The target was an electron affinity of 3.6 eV, within 0.1 eV. The candidates were 11 films with (11-20) faces. I calculated one at a time, with RPBE in GPAW 26.7.0. I didn't relax the structures with the method used here. They had been relaxed with PBE beforehand.

These are the band gaps from earlier calculations, one per candidate.

| candidate | crystal structure | film | band gap (eV) |
|---|---|---|---|
| ZnCdSe2(11-20) | R3m | 16.8 Å | 1.29 |
| Ga2PN(11-20) | P3m1 | 7.1 Å | 1.13 |
| Li2ClF(11-20) | P3m1 | 14.2 Å | 5.63 |
| LaLu2YO6(11-20) | – | 8 Å, Y at the surface | 2.45 |
| HgCdSe2(11-20) | P3m1 | 4.4 Å | 1.78 |
| AlGaB2N4(11-20) | P3m1 | 5.8 Å | 2.07 |
| MgCd2Te3(11-20) | P3m1 | 4.7 Å | 2.46 |
| InCuSeS(11-20) | R3m | 4.0 Å | 1.50 |
| ZnBeSe2(11-20) | P3m1 | 5.8 Å | 2.89 |
| GaInAsN(11-20) | P3m1 | 7.4 Å | 0.31 |
| GaAlN2(11-20) | P3m1 | 9.5 Å | 2.29 |

The choice follows a trend seen for films with (11-20) faces: where the band gap is larger, the electron affinity is mostly smaller.

1. LaLu2YO6(11-20) came first, with a result of 1.7 eV.
2. That is too low, so I picked a crystal with a smaller band gap: GaInAsN(11-20), at 0.31 eV. It gave 4.3 eV.
3. The last two results, on a straight line, call for a band gap near 0.89 eV. Among the remaining crystals, Ga2PN(11-20) is closest with 1.13 eV. Its result was 4.2 eV.
4. That is too high, so I picked a crystal with a larger band gap: AlGaB2N4(11-20), at 2.07 eV. It gave 2.9 eV.
5. A straight line through the last two results puts the target at a band gap of about 1.56 eV. Of those left, InCuSeS(11-20) comes nearest, at 1.50 eV. It gave 3.6 eV.

That matches 3.6 eV within the tolerance. This is the one. It took five runs.